Finding the share of Sc replaced by Ti that gives ScRu (CsCl type) the wanted volume per atom

For ScRu (CsCl type) I looked for the share of Sc replaced by Ti that gives a volume per atom of 14.673 Å³, accepting a deviation of up to 0.080 Å³. The calculations were done with PBEsol in Quantum ESPRESSO. The settings open to me are 0, 25, 50, 75 and 100 %. Nothing in between can be run.

At 100 % the result is 14.118 Å³. I began at one end of the available settings. The value was too low, so the only settings left to try were on one side, and I continued with 75 %. It gave 14.506 Å³. The direction was right, but the step was too short. The next run is at 50 %, with 14.898 Å³. No setting meets the target. The target of 14.673 Å³ lies between the results for 50 % and 75 %, which are neighbours, but neither is within tolerance. The closest is 75 % with 14.506 Å³. A straight line between the two results reaches 14.673 Å³ at about 64 %.